# Searching crystals that contain selenium for a target band gap

To identify which of 8 crystals that contain selenium has a band gap of 0.49 eV within 0.02 eV, we calculate the candidates one at a time with SOGGA in VASP. All crystal structures are relaxed beforehand with r2SCAN+D3(BJ).

The table below lists the mean atomic mass of each candidate, which is known beforehand.

```
candidate    structure  mean atomic mass (u)
GaIn7Se8            Cm                 94.08
GaInSe2             Cm                 85.62
GaSe               R3m                 74.35
Cu2Bi2SeSO2       P4mm                 86.01
InSe             P-6m2                 96.90
TiPtSe4           P2/m                 93.14
Ga7InSe8            Cm                 77.17
GaSe             P-6m2                 74.35
```

Among crystals that contain selenium, a higher mean atomic mass mostly goes with a smaller band gap in earlier results. We use this trend to choose the next candidate.

The search begins with Cu2Bi2SeSO2, which yields 0.38 eV. Being below the target, this points to a crystal with a lower mean atomic mass, and GaInSe2, at 85.62 u, yields 0.50 eV. With this result, the search finds the crystal that matches the target of 0.49 eV.